We look among 11 films with (0001) faces for one with an electron affinity of 2.7 eV, within 0.1 eV. The electron affinity is calculated with HSE06@PBE in GPAW 26.7.0, one candidate after another. Before these calculations, the structures were relaxed with a different method, LDA.

For each candidate, the band gap is already known from earlier calculations, and we list it below.

```
candidate         crystal structure                     film  band gap (eV)
SrCd2Sn3O9(0001)                  –  15 Å, Sr at the surface          3.227
GaP(0001)                      R-3m                    6.3 Å          2.206
ZnCd2Sn3O9(0001)                  –  15 Å, Zn at the surface          3.219
Ge3N4(0001)                  P6_3/m                    7.7 Å          2.028
Si15P2N18(0001)                   –    7 Å, P at the surface          2.781
In2O3(0001)                    R-3c                    9.6 Å          2.989
LiNbO3(0001)                      –   9 Å, Li at the surface          5.988
In2S3(0001)                    R-3c                    8.7 Å          2.709
Si3N4(0001)                  P6_3/m                    5.8 Å          3.717
KLiNb2O6(0001)                    –    9 Å, K at the surface          4.080
Ag3AuS2(0001)                   R32                    8.2 Å          1.956
```

For films with (0001) faces, earlier results indicate that the electron affinity is mostly smaller where the band gap is larger. The choice of candidates follows this trend.

The first candidate is KLiNb2O6(0001). Its electron affinity is 0.4 eV.

We are below the target, so a crystal with a smaller band gap comes next. For GaP(0001), with 2.206 eV, the value is 2.7 eV.

This crystal therefore meets the target of 2.7 eV within the tolerance, and the search ends after two runs.